Determination of the strain along [110] under uniaxial stress at which ZrHfO4 (P-4m2) attains a prescribed minimum direct gap

The following question is considered: at which strain along [110] under uniaxial stress is a minimum direct gap of 4.288 eV obtained for ZrHfO4 (P-4m2), within 0.010 eV? It is answered by calculations with PBE in GPAW. The settings open to calculation are restricted to 0, +1, +2 and +3 %.

A first calculation is made at +3 %, giving 4.073 eV. The first run was made at the outermost setting available, and the value it gave lies below the target. Only settings on one side therefore remain, and the next run is made at +2 %, which gives 4.173 eV. A straight line through the last two runs reaches the target at about +0.8 %. The nearest available setting is +1 %, which gives 4.261 eV. A further step in the same direction is needed, and the run at 0 % gives 4.328 eV. The search ends without a setting that satisfies the tolerance. The target of 4.288 eV is enclosed by the results for 0 % and +1 %, two neighbouring settings, and the smaller deviation is found at +1 %, where the value is 4.261 eV. Linear interpolation places the target at about +0.6 %.